The task is to find the biaxial strain in the (0001) plane at which K5CuSb2 (R-3m) has a minimum direct gap of 1.27 eV, to within 0.01 eV. The calculations use vdW-DF-cx in VASP. These calculations start from structures that had already been relaxed with PBEsol. Only the following settings are available for runs: -2.4, -1.2, 0, +1.2 and +2.4 %.

The run at 0 % comes first and gives 1.13 eV. Too low, but a single point says nothing about the slope. We therefore run at −2.4 %, which gives 1.27 eV. The value falls within the tolerance, so no further runs are needed. In all, the search took two runs.